For TaMoN2 (P-6m2), we search for the pressure that gives a mean nearest-neighbour distance of 2.2168 Å, within 0.0008 Å. Each run uses BLYP in SIESTA 5.4.2. Only 0, 2, 4 and 6 GPa are available as settings for the runs.

At 2 GPa, the first calculation yields 2.2230 Å. The current value is too high. Physics tells us that pressure usually brings the atoms closer together. On that basis we pick 6 GPa next and get 2.2149 Å. The runs at 2 GPa and 6 GPa enclose the target, so we pick 4 GPa between them and obtain 2.2190 Å. We find no setting that hits 2.2168 Å. The results for 4 GPa and 6 GPa sit on either side of it, both outside the tolerance. Of the two, 6 GPa is closer, with 2.2149 Å. A straight line through both results crosses 2.2168 Å near 5.1 GPa.